Using PBEsol in VASP 6.6.1, runs at several settings of the pressure are made until the shear modulus of InTlSe2 (I4/mcm) lies within 0.60 GPa of 25.56 GPa. Calculations are available only at 0, 1.5, 3, 4.5 and 6 GPa.

At 0 GPa, the first run yields 14.82 GPa.

The first run sat at the limit of the available settings and fell short of the target. The next run, with 3 GPa, gives 21.20 GPa.

A straight line through the last two runs reaches the target at about 5.1 GPa. The nearest available setting is 4.5 GPa, which gives 23.79 GPa.

A linear estimate from the last two runs places the target near 5.5 GPa. The closest setting that can be run is 6 GPa, and it gives 25.92 GPa.

This meets the target: 6 GPa, with 25.92 GPa.

Below, the runs described in this section are listed in the order of execution.

```
pressure (GPa)  shear modulus (GPa)
0                             14.82
3                             21.20
4.5                           23.79
6                             25.92
```